# A screen of crystals that contain sulfur by effective hole mass

We look for a crystal with an effective hole mass of 1.28 mₑ, allowing 0.02 mₑ, among 8 crystals that contain sulfur. One candidate at a time is calculated with GLLB-SC in GPAW. The crystal structures were relaxed beforehand with rVV10, a different method from the one used for the values here. For each candidate, the band gap is already known from previous calculations:

```
candidate           band gap (eV)
Sn3Pb3Te3SeS2 (Cm)            0.7
Ge2SeS (Pmn2_1)               1.8
Ge2Sn2TeS5 (P2_1)             1.9
Sc2Ge2S5 (P-3m1)              1.7
Ge4Se3S (R3m)                 0.8
Ge4Sn2Pb2SeS7 (Cm)            1.8
Ge4SeS3 (R3m)                 0.9
Ge2Sn2Te3S3 (P2_1)            0.6
```

For crystals that contain sulfur, previous results suggest a simple guide: where the band gap is larger, the effective hole mass is mostly larger as well. The candidates are picked with this in mind. For Ge4Se3S, the first candidate, the calculated effective hole mass is 0.21 mₑ. Since the result lies below the target, we turn to a crystal with a larger band gap. This is Ge2Sn2TeS5, at 1.9 eV, and it gives 1.27 mₑ. That is within the tolerance of the target, and this crystal is the one we wanted.